### Which of the films with (110) faces that contain gold has the wanted net spin moment per atom

Here I look among 9 films with (110) faces that contain gold for one with a net spin moment per atom of 1.051 μB within 0.050 μB, calculating each candidate in turn with PBEsol in VASP 6.6.1. The table below shows the density of states near the Fermi level for every candidate, taken from earlier calculations.

```
candidate      crystal structure                    film  DOS within 0.2 eV of the Fermi level (states/eV per atom)
Ni4AuPt(110)                   –  8 Å, Au at the surface                                                       1.60
MnZn2Au(110)              P4/mmm                   7.8 Å                                                       0.58
Ti3Au2Pd(110)                  –  7 Å, Pd at the surface                                                       1.18
Fe2CoAu(110)                Pmmm                   8.5 Å                                                       0.97
MnAlAu2(110)             Heusler                   6.7 Å                                                       0.45
MnAu4(110)                  I4/m                   4.5 Å                                                       0.32
Ni2AgAu(110)                   –  8 Å, Au at the surface                                                       1.42
Mn2AlAu(110)                Pmmm                   9.0 Å                                                       0.84
VAu4(110)                   I4/m                   4.5 Å                                                       0.88
```

Among films with (110) faces that contain gold, a higher density of states near the Fermi level has mostly gone with a smaller net spin moment per atom in earlier results, and this guides my choice.

I begin with Ni4AuPt(110) and get a net spin moment per atom of 0.488 μB.

The result is below the target. Next I try Ti3Au2Pd(110), whose density of states near the Fermi level is lower (1.18 states/eV per atom), and obtain 0.301 μB.

Contrary to the rule of thumb, Ti3Au2Pd(110) brings me further from the target. I note that the density of states near the Fermi level is not all that counts and carry on. To bring the value up I need a lower density of states near the Fermi level, so I calculate MnAlAu2(110) (0.45 states/eV per atom) and find 1.033 μB.

The result is within the tolerance, so this is the crystal I wanted.